### Selection from crystals of four elements by band gap

Which of 13 crystals of four elements has a band gap of 4.43 eV, within 0.20 eV? Candidates are calculated one after another with WC in SIESTA 5.4.2. All structures had been relaxed with PBE before the values were calculated. Each candidate is listed below together with its known mean atomic mass.

```
candidate	mean atomic mass (u)
Mg2HfTiO6 (Fm-3m)	37.10
AlInBAs3 (P3m1)	62.90
Nb2Ag2Se3O3 (R3)	68.65
LuScIn2O6 (P-3m1)	54.56
YScSi2O7 (C2/m)	27.46
TaNbAsP (Cm)	94.94
Co2RuMo3Si3 (P3m1)	65.67
LaScAl2O6 (R32)	33.38
Li2TaNbO6 (R-3)	38.37
CoRuSiGe (Pm)	65.18
LuScAl2O6 (P-3m1)	36.99
ZrHfSi2O8 (I-4m2)	37.82
BaSrTi2O6 (P4mm)	41.67
```

Among crystals of four elements, a higher mean atomic mass has mostly been found together with a smaller band gap in earlier calculations, and the search is guided accordingly.

The first candidate is TaNbAsP, with a band gap of 0.00 eV.

This is too low, so a crystal with a lower mean atomic mass is taken next: BaSrTi2O6, with 41.67 u. It gives 1.74 eV.

Too low. A lower mean atomic mass is chosen next, that of YScSi2O7 (27.46 u), which yields 4.41 eV.

The search among the crystals ends here, since this one fulfils the condition.